**Strain along [100] under uniaxial stress as a route to a target mean nearest-neighbour distance in Si3Ge2SnN8 (C2/m)**

At what strain along [100] under uniaxial stress does the mean nearest-neighbour distance of Si3Ge2SnN8 (C2/m) reach 1.8795 Å within 0.0005 Å? Runs with PET-OMat-S in UPET 0.3.1 settle this. Calculations are available only at 0, +1.2, +2.4 and +3.6 %, so the answer must be chosen from these settings.

At +3.6 %, the starting point, the result is 1.8809 Å.

It is known that stretching a crystal usually moves its atoms apart. The present value is too high, so the search moves to +1.2 % and obtains 1.8744 Å.

Between +1.2 % and +3.6 % the value passes the target, so the search continues at +2.4 %, which gives 1.8782 Å.

No available setting meets the target. The results for +2.4 % and +3.6 %, which are neighbouring settings, bracket 1.8795 Å, but neither lies within the tolerance. The closer is +2.4 %, with 1.8782 Å, and a straight line between the two results reaches 1.8795 Å at about +3.0 %.